This search examines 11 crystals that contain phosphorus for a band gap of 2.346 eV, with a tolerance of 0.050 eV. Each candidate is calculated individually with LDA, using SIESTA 5.4.2. All structures were first relaxed using PBE, and the present calculations were performed on these relaxed structures. The following table gives the known mean atomic mass for every candidate.

| candidate | mean atomic mass (u) |
|---|---|
| GaBP2 (P-4m2) | 35.62 |
| Al2Ga2PN3 (Fmm2) | 33.30 |
| Al2GaIn3AsP5 (Cm) | 58.16 |
| Li3PSeS3 (Ama2) | 28.37 |
| Ga5SbAs2P2 (R3m) | 68.22 |
| AlInB2P4 (R3m) | 35.91 |
| Al4InAs2P3 (R3m) | 46.55 |
| Al2AsP (R3m) | 39.96 |
| RuP4 (P-1) | 44.99 |
| Ga2In2Sb3P (R3m) | 95.67 |
| Al6Sb2As3P (P3m1) | 55.10 |

Among crystals that contain phosphorus, a higher mean atomic mass has in earlier results mostly gone with a smaller band gap, and the selection is guided accordingly.

Starting with AlInB2P4, one obtains a band gap of 0.000 eV. Since the result is too low, the search moves to a lower mean atomic mass. The candidate Li3PSeS3, whose mean atomic mass is 28.37 u, gives 2.377 eV. The search among the crystals is therefore complete, with this crystal meeting the target of 2.346 eV.